## The band gap we want: a search through crystals that contain sulfur

I search 8 crystals that contain sulfur for a band gap of 1.27 eV, within 0.10 eV. Each candidate gets its own HSE06 calculation in the unnamed plane-wave code. The geometries are those relaxed with r2SCAN, a separate step with another method. The mean atomic mass is known for all candidates, as listed below.

| candidate | structure | mean atomic mass (u) |
|---|---|---|
| Zn3TeS2 | P3m1 | 65 |
| Cd3TeS2 | P3m1 | 88 |
| TeSO6 | R-3 | 32 |
| Cd3SnTe2S2 | P4/mmm | 97 |
| Hg3TeS2 | P3m1 | 132 |
| Be2InCuS4 | I-42m | 41 |
| ScSbS2 | C2/c | 58 |
| BeS | zinc blende | 21 |

For crystals that contain sulfur, earlier results show the band gap mostly falling as the mean atomic mass rises. I use this to pick the next candidate. For Cd3TeS2, the first candidate, the band gap comes out at 0.76 eV. Since the result lies below the target, I pick Zn3TeS2, whose mean atomic mass is lower at 65 u. It gives 1.26 eV. That is within the tolerance, so this is the crystal the search was for.